Which of 10 films that contain gallium has an electron affinity of 3.320 eV, within 0.040 eV? We calculate the electron affinity for one candidate at a time with HSEsol in the unnamed code. Before these calculations, each structure was relaxed with PBEsol. Earlier calculations give the band gap of each candidate:

```
candidate           crystal structure                   film  band gap (eV)
Al2GaInN4(100)                    I-4                  4.6 Å           1.58
Ga2InAs3(100)                    Imm2                  4.1 Å           2.18
GaAlP2(11-20)                     R3m                  9.6 Å           1.56
Ga4InAs5(11-20)                   R3m                  8.1 Å           1.57
GaIn2Sb2As(100)                  Imm2                  8.8 Å           1.32
Ga4Sb2AsP(11-20)                    –  8 Å, P at the surface           1.35
Ga4Sb2AsN(11-20)                    –  8 Å, N at the surface           0.65
Ga5As3P2(11-20)                   R3m                  7.9 Å           1.62
GaAlN2(11-20)                     R3m                  6.3 Å           3.23
Ga2In3As2P3(11-20)                R3m                  8.2 Å           1.75
```

Earlier results for films that contain gallium link the two properties: a larger band gap usually means a smaller electron affinity. We use this to choose.

The first candidate is Ga4Sb2AsN(11-20). Its electron affinity comes out as 4.293 eV.

We need to come down, so we choose Ga2InAs3(100), whose band gap is larger, at 2.18 eV. This gives 3.437 eV.

The result exceeds the target, so a larger band gap is needed. GaAlN2(11-20) has 3.23 eV and gives 3.337 eV.

That matches the target of 3.320 eV. The search ends here.